This experiment searches 8 films that contain barium for an electron affinity of 2.38 eV, with a tolerance of 0.04 eV. The electron affinity of each candidate is obtained separately with PBE+D3(BJ) in VASP. The structures used here come from an earlier relaxation carried out with PBEsol. For each candidate, the band gap is already available from previous calculations, as follows.

\begin{tabular}{lrrr}
\hline
candidate & crystal structure & film & band gap (eV) \\
\hline
BaZnAsF(100) & P4/nmm & 8.4 Å & 0.995 \\
BaCl2(010) & Pnma & 9.3 Å & 5.079 \\
BaGa2As2(010) & P2\_1/c & 19.7 Å & 0.901 \\
Ba2CuO3(010) & Immm & 8.2 Å & 0.651 \\
BaIF(100) & P4/nmm & 6.9 Å & 3.208 \\
Ba2Sn(010) & Pnma & 11.1 Å & 0.211 \\
Ba2PbO4(001) & I4/mmm & 13.3 Å & 1.575 \\
BaSrPI(11-20) & R3m & 4.6 Å & 1.362 \\
\hline
\end{tabular}

The choice is guided by earlier results for films that contain barium: in most of them, a larger band gap is accompanied by a smaller electron affinity.

BaGa2As2(010) is calculated first, giving an electron affinity of 2.61 eV. This is too high, so a crystal with a larger band gap is taken next: Ba2PbO4(001), with 1.575 eV. It gives 2.42 eV. That identifies the crystal in question, and the search stops here.